The effective electron mass of crystals that contain tin: a search for a given value

Among 13 crystals that contain tin, a crystal with an effective electron mass of 1.0 mₑ within 0.1 mₑ is sought. The candidates are calculated one after another with r2SCAN in the unnamed plane-wave code. The following table lists the candidates together with their band gap, taken from earlier calculations.

```
candidate,structure,band gap (eV)
Li6SiSn2F18,P3,6.61
SrSnO3,Pnma,2.62
Si3Sn3N8,Imm2,1.99
BaSnO3,cubic perovskite,1.56
SnC7,P-43m,1.61
Zn2Sn2SbP3,C2,0.66
ZrSnPb2O6,Pmm2,3.21
Si4SnC5,P3m1,1.06
Zr2TiSnO8,Pmma,2.37
Cd2SiSnP4,I-4,1.58
Li2SnF6,P321,6.44
ZnSnSbP,Cc,0.53
CeSnO4,P4/mmm,1.17
```

In earlier results for crystals that contain tin, crystals with a larger band gap were mostly found to have a larger effective electron mass, and this was taken into account in choosing the next candidate.

The first crystal examined is ZrSnPb2O6, and its effective electron mass is 0.4 mₑ. To raise the result, a crystal with a larger band gap is selected: Li6SiSn2F18 (6.61 eV). Its calculation yields 1.0 mₑ. The target of 1.0 mₑ is reached within the tolerance, and the search was completed after two runs with this crystal.